**Screening crystals of the Cu3Au type for a target minimum optical phonon frequency**

14 crystals of the Cu3Au type are candidates. Goal: minimum optical phonon frequency 163 cm⁻¹ within 4 cm⁻¹. The minimum optical phonon frequency of each is computed in turn with LDA in the unnamed plane-wave code. The mean nearest-neighbour distance of each candidate is known from earlier calculations:

| candidate | mean nearest-neighbour distance (Å) |
|---|---|
| TaPt3 | 2.78 |
| GaCu3 | 2.54 |
| NiPt3 | 2.69 |
| Ni3Cu | 2.44 |
| FePt3 | 2.71 |
| ThPt3 | 2.94 |
| GaNi3 | 2.47 |
| CrPt3 | 2.71 |
| GaPt3 | 2.73 |
| NbPt3 | 2.78 |
| AlPt3 | 2.72 |
| GaAg3 | 2.82 |
| ThRh3 | 2.86 |
| TiPt3 | 2.74 |

Guide for the choice: in earlier results on crystals of the Cu3Au type, those with a larger mean nearest-neighbour distance mostly had a lower minimum optical phonon frequency.

Ni3Cu is calculated first: 214 cm⁻¹. A candidate with a larger mean nearest-neighbour distance should bring the value down. The next one is NiPt3, whose mean nearest-neighbour distance is 2.69 Å, and it gives 126 cm⁻¹. A straight line through the last two results puts the target at a mean nearest-neighbour distance of about 2.58 Å. Nearest among those left: GaCu3 (2.54 Å), giving 161 cm⁻¹. This crystal is the one sought. Search complete.